**Screening films that contain silicon for a target work function**

The task was to identify which of 14 films that contain silicon has a work function of 4.37 eV within 0.04 eV. The work function was computed successively for individual candidates with PBE in GPAW.

For each candidate, the mean nearest-neighbour distance is already available from earlier calculations and is given in the table below.

| candidate | crystal structure | film | mean nearest-neighbour distance (Å) |
|---|---|---|---|
| SiC(10-10) | NiAs type | 10.0 Å | 2.005 |
| ZrTiSi2(010) | P2_1/m | 3.7 Å | 2.538 |
| W2MoSi6(100) | C2/m | 3.9 Å | 2.523 |
| HfTiSi2Ge2(110) | F222 | 6.6 Å | 2.513 |
| SrAl2Si2(11-20) | P-3m1 | 6.3 Å | 2.623 |
| Ta2V3Si(10-10) | P6_3/mmc | 8.6 Å | 2.539 |
| Zr2NiSi(001) | – | 8 Å, Si at the surface | 2.589 |
| W2MoSi4Ge2(001) | C2 | 6.7 Å | 2.534 |
| Pt2W5Si5Ge3(110) | – | 12 Å, Pt at the surface | 2.611 |
| ZrPtSi(010) | Pnma | 7.8 Å | 2.540 |
| LaPt2SiGe(100) | P4/nmm | 6.5 Å | 2.606 |
| HfSi(001) | Pnma | 5.2 Å | 2.564 |
| TiNbSi2(100) | Immm | 5.4 Å | 2.586 |
| Co2SiGe(100) | P2_1 | 13.6 Å | 2.341 |

The choice of candidates was guided by earlier results for films that contain silicon, in which a larger mean nearest-neighbour distance mostly goes with a smaller work function.

The search started with W2MoSi6(100), whose work function comes out as 4.49 eV. To lower the result, we selected a crystal with a larger mean nearest-neighbour distance: HfSi(001), at 2.564 Å. Its calculation yields 4.15 eV. Fitting a straight line to the last two points, the target corresponds to a mean nearest-neighbour distance near 2.537 Å. ZrTiSi2(010), at 2.538 Å, is the nearest candidate left and yields 4.02 eV. The outcome for ZrTiSi2(010) does not follow the rule of thumb, suggesting that the mean nearest-neighbour distance accounts for only part of the variation. Since the result is too low, W2MoSi4Ge2(001), whose mean nearest-neighbour distance is smaller at 2.534 Å, was calculated next, giving 4.40 eV. With the tolerance met, this crystal is identified as the one sought.